We ask at which biaxial strain in the (11-20) plane the minimum direct gap of La2SO2 (P-3m1) reaches 3.19 eV, within 0.02 eV, and answer with optB88-vdW calculations in CP2K. Runs are available at -1.2, 0, +1.2 and +2.4 % and at no other setting.

Our first run uses 0 % and returns 3.46 eV. Since the value exceeds the target and one run gives no direction, we add a run at +1.2 %. It returns 3.33 eV.

Drawing a straight line through the last two results places the target near +2.5 %. We take +2.4 %, the nearest setting we can use, and obtain 3.19 eV. The value is close enough to the target, so the search concludes after three runs.